**Searching crystals of space group I-4 for a target volume per atom**

I look among 11 crystals of space group I-4 for one with a volume per atom of 26.7 Å³ within 0.6 Å³, calculating each candidate in turn with PET-MAD-S 1.6 in UPET 0.3.1. The mean atomic mass of each candidate is already known and is listed below.

```
candidate   mean atomic mass (u)
Li2AlInS4                  35.49
CdGePbSe4                 101.16
In2CdTe4                  121.78
CaMgTe2Se8                 79.28
AlGaAg2Se4                 78.54
La4MgHgSe8                100.88
ZnCdCl4                    53.27
Al4As3PO16                 25.82
ZrHfTiGeO8                 43.18
ZnAg2SiS4                  54.68
CdCu2GeTe4                102.82
```

For crystals of space group I-4, a higher mean atomic mass has mostly gone with a larger volume per atom in earlier results, and this guided my choice.

For ZnAg2SiS4, the first candidate, I get 20.8 Å³.

Too low, so next comes CaMgTe2Se8 with a higher mean atomic mass of 79.28 u, giving 26.5 Å³.

With this result, the search is complete. This is the crystal I was after.